The goal is a net spin moment per atom of 0.390 μB, within 0.030 μB, among 9 films with (10-10) faces. We calculate candidates one by one with LDA in VASP. We start from the density of states near the Fermi level of each candidate, which earlier calculations provide. These values appear in the table below.

```
candidate      crystal structure                    film  DOS within 0.2 eV of the Fermi level (states/eV per atom)
MnNiS2(10-10)               R-3m                   3.8 Å                                                       0.74
NiPd(10-10)                 R-3m                   3.8 Å                                                       1.89
SmTe(10-10)            NiAs type                   3.8 Å                                                       5.48
LiFeS2(10-10)              P-3m1                   5.8 Å                                                       0.42
CoRu3(10-10)                   –  9 Å, Co at the surface                                                       1.30
CoPd(10-10)                P-3m1                   9.1 Å                                                       1.12
NbMnGe(10-10)              P-62m                   5.5 Å                                                       0.94
TiFe2(10-10)            P6_3/mmc                   7.9 Å                                                       1.44
NiPt(10-10)                 R-3m                   4.6 Å                                                       1.93
```

We choose candidates using a trend from earlier results for films with (10-10) faces: where the density of states near the Fermi level is higher, the net spin moment per atom is mostly larger. We begin with LiFeS2(10-10) and obtain a net spin moment per atom of 0.000 μB. The value falls short, and NbMnGe(10-10) (density of states near the Fermi level 0.94 states/eV per atom, which is higher) comes next, giving 0.386 μB. That makes this crystal the one we want, and we stop here.